The target is a Debye temperature of 403.88 K for InN (wurtzite), within 30.00 K, and the setting to be found is the share of In replaced by Al. All runs use PBE in the unnamed plane-wave code. Calculations can be run only at the following settings: 16.7, 66.7, 83.3 and 100 %.

The first run, at 100 %, gives 921.19 K. The starting setting sat at the edge of what is available, and the value it produced is too high. That leaves only settings on one side. Running 66.7 % next gives 640.47 K.

A straight line through the last two runs reaches the target at about 39 %. The nearest available setting is 16.7 %, which gives 420.78 K. With this result inside the tolerance, the search for 403.88 K is complete after three runs.

A complete record of the runs, kept in the order in which they were made, is given below.

\begin{tabular}{lr}
\hline
share replaced (\%) & elastic Debye temperature (K) \\
\hline
100 & 921.19 \\
66.7 & 640.47 \\
16.7 & 420.78 \\
\hline
\end{tabular}